This search varies the pressure for HfNb2N3 (P4/mmm). The target lattice parameter c is 13.242 Å, within 0.006 Å. Each run is a calculation with PET-OMAD-S in UPET 0.3.1. Calculations can be done at 0, 1.5, 3, 4.5 and 6 GPa and at no other setting.

The first run, at 0 GPa, gives 13.328 Å. Result so far: too high. From physics, pressure usually shortens the lattice parameters. The search therefore continues with 3 GPa, which gives 13.274 Å. A straight line through the last two runs reaches the target at about 4.8 GPa. The nearest available setting is 4.5 GPa. It gives 13.245 Å. The setting 4.5 GPa gives 13.245 Å, which meets the target. The search used three runs.